In this section I look for the pressure that brings the lattice parameter a of NaBr (rock salt) to 5.656 Å, within 0.020 Å, with calculations done in VASP 6.6.1 at the PBE level. Only the settings 0, 2, 4, 6 and 8 GPa were available for the runs.

The search begins at 0 GPa, where the result is 6.022 Å. Physics gives a clear hint here: pressure usually shortens the lattice parameters. With the value too high, the next setting to try was 4 GPa, and it produced 5.740 Å. From a linear estimate based on the last two runs, the target should be reached at about 5.2 GPa. Running at the nearest available setting, 6 GPa, gives 5.648 Å. This value is sufficiently close to the target, and so no further runs were needed.